At which pressure does the density of ZrHfN (Cmmm) reach 10.9 g/cm³, within 0.1 g/cm³? Calculations with PBEsol in VASP answer this. Calculations can only be carried out at the following settings: 0, 4, 8 and 16 GPa.

We start at 0 GPa. The result is 10.2 g/cm³.

The value so far is too low. Since pressure raises the density, the next setting to try is 8 GPa, which gives 10.6 g/cm³.

From a straight line through the two latest points, the target should be near 14.0 GPa. At 16 GPa, the nearest possible setting, we get 10.9 g/cm³.

The search is therefore complete after three runs, with the result within the tolerance.